### Searching crystals of three elements for a given Debye temperature

We search 10 crystals of three elements for a Debye temperature of 164.6 K, within 10.0 K. The calculations use PET-OMAD-S in UPET. One candidate is done at a time.

The mean atomic mass is known for all of them. It is listed below.

```
candidate	mean atomic mass (u)
BaSrAl8 (C2/m)	44
Rb3KI4 (Pm-3m)	100
InCuSe2 (I-42d)	84
CaCN2 (R-3m)	20
CdHg5Te6 (P31m)	157
YRu2Si2 (I4/mmm)	69
VSi3C4 (P3m1)	23
Al3SbAs2 (P3m1)	59
La4AsP3 (Pm-3m)	90
GaAl3As4 (P-43m)	56
```

The choice rests on earlier results for crystals of three elements. In these, the Debye temperature mostly falls as the mean atomic mass rises.

The first candidate is Al3SbAs2. Its Debye temperature comes out at 327.9 K. The result is above the target. So the next pick is La4AsP3, with a higher mean atomic mass of 90 u. It gives 200.3 K. Linear estimate from the last two results: a mean atomic mass of about 99 u. The nearest remaining candidate is Rb3KI4 (100 u). Result: 108.7 K. Summary of the search. Expected range of the mean atomic mass: 90 u to 100 u. Untried candidates in that range: none. Closest result: La4AsP3, with 200.3 K. The search ends without finding the wanted crystal.